The task is to find the pressure at which Al3Ga3AsP5 (P1) has a lattice parameter a of 5.5219 Å, to within 0.0020 Å. Calculations with PBE, performed in VASP 6.6.1, provide the answer. The setup permits calculations at 0, 0.5, 1, 1.5 and 2 GPa, and no other values can be chosen.

The run at 0 GPa serves as a starting point and gives 5.5449 Å. Because the current value is too high and pressure usually shortens the lattice parameters, the setting is moved accordingly. The run at 1 GPa gives 5.5216 Å. Since this is within the tolerance, the search is complete.